Searching point defects in crystals that contain nitrogen for a chosen maximum gap near the Fermi level

Target: a maximum gap near the Fermi level of 4.64 eV, within 0.10 eV. The candidates are 10 point defects in crystals that contain nitrogen. We run PBEsol calculations in VASP, one crystal after another.

The distance to the site's neighbours of every candidate is already known from earlier calculations. Here they are.

```json
[
  {"candidate": "Y2ScGaN4", "crystal structure": "R-3m", "defect": "Ca-doped, cell of 32 atoms", "mean distance to neighbours (Å)": 2.4105},
  {"candidate": "LiH2N", "crystal structure": "I-4", "defect": "Cd-doped, cell of 32 atoms", "mean distance to neighbours (Å)": 2.2985},
  {"candidate": "Si3Ge3N8", "crystal structure": "Imm2", "defect": "In-doped, cell of 28 atoms", "mean distance to neighbours (Å)": 2.1400},
  {"candidate": "Si3N4", "crystal structure": "P6_3/m", "defect": "12.5% O", "mean distance to neighbours (Å)": 1.8207},
  {"candidate": "Al2Ga3InN6", "crystal structure": "P-4m2", "defect": "Pb-doped, cell of 48 atoms", "mean distance to neighbours (Å)": 2.2268},
  {"candidate": "Mg2SiGeN4", "crystal structure": "P2_1", "defect": "O-doped, cell of 32 atoms", "mean distance to neighbours (Å)": 2.0045},
  {"candidate": "Si2N2O", "crystal structure": "Cmc2_1", "defect": "8.33% Ga", "mean distance to neighbours (Å)": 1.8670},
  {"candidate": "YScAl2N4", "crystal structure": "C2", "defect": "Mg-doped, cell of 32 atoms", "mean distance to neighbours (Å)": 2.2130},
  {"candidate": "YScInN3", "crystal structure": "Imm2", "defect": "O-doped, cell of 30 atoms", "mean distance to neighbours (Å)": 2.3884},
  {"candidate": "YSc3Al2N6", "crystal structure": "Cm", "defect": "8.33% C", "mean distance to neighbours (Å)": 2.2841}
]
```

In earlier results for point defects in crystals that contain nitrogen, candidates whose distance to the site's neighbours is larger mostly have a maximum gap near the Fermi level that is smaller. We rely on this when choosing.

For YSc3Al2N6 with 8.33% C, the first candidate, we get 1.60 eV. Below target. The next choice is Si2N2O with 8.33% Ga, with a smaller distance to the site's neighbours of 1.8670 Å. Its result is 4.70 eV. This is the crystal the search was after. It took two runs to find it.